### The minimum direct gap of crystals of three elements and the search for a specified value

Which of 13 crystals of three elements has a minimum direct gap of 0.49 eV, to within 0.10 eV? To answer this, candidates are calculated one after another with PBEsol in the unnamed plane-wave code.

Earlier calculations provide the formation energy for every candidate, as given in the following table.

| candidate | formation energy (eV/atom) |
|---|---|
| MgHfO3 (R3c) | -3.209 |
| ZrSnO3 (P4mm) | -2.473 |
| ZnCd2Se3 (Cc) | -0.597 |
| Ca2TeSe (P-6m2) | -1.778 |
| HfWO5 (Pmn2_1) | -2.649 |
| Cs4PdPt (R-3m) | 0.079 |
| LaYSe3 (Pnma) | -1.951 |
| ZnTe2O5 (Pbcn) | -1.159 |
| SiGeO4 (F-43m) | -2.176 |
| YTaO4 (P2_1) | -3.278 |
| SnSiO4 (P-42_1m) | -2.155 |
| Zn5CdO6 (P3m1) | -1.369 |
| Cd2TeSe (I-42d) | -0.469 |

Earlier results for crystals of three elements show that those with a higher formation energy mostly have a smaller minimum direct gap. This guides the choice of candidates.

For ZnCd2Se3, the first candidate, the minimum direct gap comes out as 0.66 eV. This is too high, so a crystal with a higher formation energy is taken next. The choice is Cd2TeSe, with a formation energy of -0.469 eV/atom, and it gives 0.51 eV. This crystal therefore meets the target of 0.49 eV, and the search concludes after two runs.